Setting the mean nearest-neighbour distance of InBi (P4/nmm) through the thickness of a film with (100) faces

The task was to find, by calculation with LDA in SIESTA 5.4.2, the thickness of a film with (100) faces at which InBi (P4/nmm) has a mean nearest-neighbour distance of 3.0659 Å within 0.0010 Å. I should say that runs are possible at 7.3, 9.8, 12.2 and 14.7 Å and at nothing in between.

The first setting tried was 9.8 Å, and it gave 3.0762 Å. This is above the target, but a single run doesn't show which way to move. A second run at 12.2 Å gave 3.0687 Å. The result moved towards the target but didn't reach it, so I went on to 14.7 Å, which gave 3.0654 Å. This result is close enough to 3.0659 Å, so no further runs are needed. The search took three runs in total.

The runs described so far are listed below in the order they were made.

```
thickness (Å)  mean nearest-neighbour distance (Å)
9.8                                         3.0762
12.2                                        3.0687
14.7                                        3.0654
```